The question addressed is which of 9 films that contain chlorine has an electron affinity of 4.00 eV, within 0.10 eV. The electron affinity is calculated one candidate at a time with PBEsol in SIESTA.

Values of band gap from earlier calculations are given below for each candidate.

```
candidate         crystal structure    film  band gap (eV)
RbBa2PCl2(11-20)              P-6m2   4.5 Å            1.3
LaCl3(0001)                  P6_3/m   8.8 Å            3.8
Cs2SnBrCl5(100)                I4mm   7.4 Å            2.6
CdBiS2Cl(001)                  Pnma  18.8 Å            0.9
Rb2SnCl6(111)                 Fm-3m  11.7 Å            2.3
Zn2NCl(010)                  Pna2_1  10.9 Å            2.3
YClO(100)                    P4/nmm   9.8 Å            4.5
K4NaCl5(001)                   I4/m   9.2 Å            5.3
CsTlICl(110)                   P4mm  17.1 Å            2.7
```

In choosing candidates, use is made of earlier results for films that contain chlorine, in which a smaller electron affinity was mostly found where the band gap was larger.

A first calculation was made for RbBa2PCl2(11-20), giving 1.23 eV.

Since the result was too low, CdBiS2Cl(001) was chosen next for its smaller band gap of 0.9 eV. A value of 3.99 eV was obtained.

With this result, the crystal sought is identified, and the search is stopped.